**Screening films that contain scandium for a target density of states near the Fermi level**

Search among 14 films that contain scandium for a density of states near the Fermi level of 0.16 states/eV per atom (tolerance 0.04 states/eV per atom). Each candidate run separately, PBE in GPAW.

Earlier calculations give the following mean nearest-neighbour distance for the candidates.

```
candidate        crystal structure                     film  mean nearest-neighbour distance (Å)
ScAu2(001)                  I4/mmm                   13.2 Å                                 2.91
ScTiRu2(110)                     –   9 Å, Ti at the surface                                 2.61
Sc2Hf3Ta3(0001)                  –  10 Å, Ta at the surface                                 2.89
ScAl2P3(11-20)               P-6m2                    5.4 Å                                 2.44
ScGe(010)                     Cmcm                   10.1 Å                                 2.75
ScAg2(100)                       –   7 Å, Ag at the surface                                 2.85
ScZrHf2Si4(100)                  –  11 Å, Sc at the surface                                 2.61
ScAg(110)                CsCl type                    4.9 Å                                 2.81
Sc3Zn2Ag4(001)                   –  14 Å, Zn at the surface                                 2.91
ScZnAlPd(110)                F-43m                    9.0 Å                                 2.67
ScTaC2(11-20)                 R-3m                    6.4 Å                                 2.10
ScVGe4(110)                   F222                    4.4 Å                                 2.61
BaScSiGe(010)                 Amm2                    4.3 Å                                 2.75
ScP(001)                 rock salt                    8.0 Å                                 2.61
```

Guide for the search: in earlier results for films that contain scandium, density of states near the Fermi level mostly rises with mean nearest-neighbour distance, a larger mean nearest-neighbour distance going with a higher density of states near the Fermi level.

BaScSiGe(010) first. Result 1.28 states/eV per atom. Above target. The next candidate, ScTaC2(11-20), has a smaller mean nearest-neighbour distance of 2.10 Å and returns 0.19 states/eV per atom. This is the crystal sought. Search closed.